The task: among 15 crystals of space group I-4m2 that contain phosphorus, find one with a bulk modulus of 56.3 GPa, within 1.0 GPa. Each candidate takes a PET-MAD-S 1.6 calculation in UPET, run one after another. Each candidate's formation energy is known from earlier calculations and is shown below.

```
candidate,formation energy (eV/atom)
AlIn2P3,-0.48
Al8Sb4As3P,-0.41
Al3AsP2,-0.69
B3PN2,-0.60
Al5As2P3,-0.68
Al3As2P,-0.65
AlIn2Sb2P,-0.26
Ga2InSb2P,-0.23
In2CuPS2,-0.55
In5As4P,-0.38
Ga5As4P,-0.45
Al5As4P,-0.64
AlGa2SbP2,-0.44
AlGa4P5,-0.56
In5SbAs2P2,-0.33
```

We can use a trend from earlier results: in crystals of space group I-4m2 that contain phosphorus, a higher formation energy usually comes with a lower bulk modulus. Starting with Al3As2P, we get a bulk modulus of 70.9 GPa. That is too high, so the next crystal should have a higher formation energy: B3PN2, with -0.60 eV/atom. It gives 251.8 GPa. This is a step in the wrong direction: B3PN2 breaks the rule of thumb. More than formation energy matters here, and we keep looking. Since the value is too high, the next candidate has a higher formation energy: Ga2InSb2P with -0.23 eV/atom, giving 52.5 GPa. Fitting a straight line to the last two points suggests a formation energy of about -0.24 eV/atom. The candidate closest to that is AlIn2Sb2P (-0.26 eV/atom): 51.2 GPa. AlIn2Sb2P does not follow the rule of thumb, since its result is further from the target. So formation energy is only a rough guide, and the search continues. Since the value is too low, the next candidate has a lower formation energy: In5SbAs2P2 with -0.33 eV/atom, giving 56.0 GPa. That matches 56.3 GPa closely enough, and we have found our crystal.